The search covered 13 crystals that contain magnesium, and the aim was a minimum direct gap of 10.4 eV, within 0.2 eV. The minimum direct gap was obtained for each candidate in turn with GLLB-SC in GPAW. The atomic positions and cells had been relaxed with LDA before the present calculations were made.

The mean atomic mass of each candidate was already known and is listed in the following table.

```
candidate    structure  mean atomic mass (u)
MgZn2S3             Cc                 41.87
Sr3MgPtO6         R-3c                 52.57
KMgSb           P4/nmm                 61.72
MgCdS2            P3m1                 50.21
MgZnSe2           P3m1                 61.91
MgZnO2            P3m1                 30.42
MgCd3O4           P3m1                 53.19
MgSiO3             R-3                 20.08
Mg2TiGeO6           R3                 26.51
MgZnSe2         P6_3mc                 61.91
Mg3Cd4HgS8          Pm                 61.23
Mg3Cd4HgTe8         Pm                109.00
BaMg2Bi2         P-3m1                120.78
```

For crystals that contain magnesium, earlier work had found that the minimum direct gap tended to be smaller when the mean atomic mass was higher. This served as a guide in choosing candidates.

Starting with Mg2TiGeO6, the calculation gave 5.9 eV. Since the result was too low, the search moved to MgSiO3, a crystal with a lower mean atomic mass of 20.08 u. Its value was 10.3 eV. This result met the target of 10.4 eV within the tolerance, so the crystal sought had been identified after two runs.